### Films with (100) faces that contain nitrogen: selection by surface energy

To identify which of 10 films with (100) faces that contain nitrogen had a surface energy of 2.3 J/m² within 0.1 J/m², the candidates were calculated individually with PBEsol in GPAW 26.7.0. Previously calculated values of the mean nearest-neighbour distance for the candidates were as follows.

| candidate | crystal structure | film | mean nearest-neighbour distance (Å) |
|---|---|---|---|
| RbC2N3(100) | Pbcm | 8.6 Å | 1.486 |
| NaGeNO(100) | Pca2_1 | 11.2 Å | 1.894 |
| In3AsN2(100) | Imm2 | 3.7 Å | 2.152 |
| Ca2ZnN2(100) | I4/mmm | 8.9 Å | 2.009 |
| TaNbN2(100) | Imm2 | 8.8 Å | 2.140 |
| NaNO2(100) | Imm2 | 8.9 Å | 1.546 |
| Ti3MoN2(100) | Imm2 | 4.1 Å | 2.033 |
| AlNO4(100) | P2_1 | 7.8 Å | 1.413 |
| Si2CN4(100) | Aea2 | 5.5 Å | 1.468 |
| ZnGeN2(100) | Pna2_1 | 10.9 Å | 1.860 |

In earlier results for films with (100) faces that contain nitrogen, crystals whose mean nearest-neighbour distance was larger mostly also had a higher surface energy. Candidates were chosen with this in mind.

The first calculation, for NaNO2(100), yielded 0.2 J/m². To raise the result, a candidate with a larger mean nearest-neighbour distance was selected, namely TaNbN2(100) (2.140 Å). It gave 3.4 J/m². A straight line through the last two results put the target at a mean nearest-neighbour distance of about 1.936 Å. Of the candidates left, NaGeNO(100) came nearest, at 1.894 Å, and it gave 1.1 J/m². A linear estimate based on the last two results gave a mean nearest-neighbour distance of about 2.022 Å. The candidate Ti3MoN2(100), with 2.033 Å, was closest and resulted in 2.0 J/m². The search ended without a match. The results so far, together with the rule that guided the search, placed the mean nearest-neighbour distance of the wanted crystal between 2.033 Å and 2.140 Å, but none of the untried candidates had a mean nearest-neighbour distance in that range. The closest result was that of Ti3MoN2(100), at 2.0 J/m².